**Pressure needed to reach a target lattice parameter c in GaB2AsN2 (P3m1)**

The task is to find the pressure at which GaB2AsN2 (P3m1) has a lattice parameter c of 7.526 Å, to within 0.005 Å. The calculations use PET-OMat-S in UPET. The data set covers the settings 0, 2.5, 5, 7.5 and 10 GPa and no others.

A first calculation at 10 GPa yields 7.514 Å.

Because pressure usually shortens the lattice parameters, a result that is too low tells us which side to search on. The next run uses 5 GPa and gives 7.565 Å.

Since the target falls between the values at 5 GPa and 10 GPa, we try 7.5 GPa, which lies between them, and obtain 7.539 Å.

Here the target falls in a gap. The results for the neighbouring settings 7.5 GPa and 10 GPa lie on either side of 7.526 Å, and neither is within the tolerance. The nearest is 10 GPa, which gives 7.514 Å. A linear estimate between the two places the target at roughly 8.8 GPa.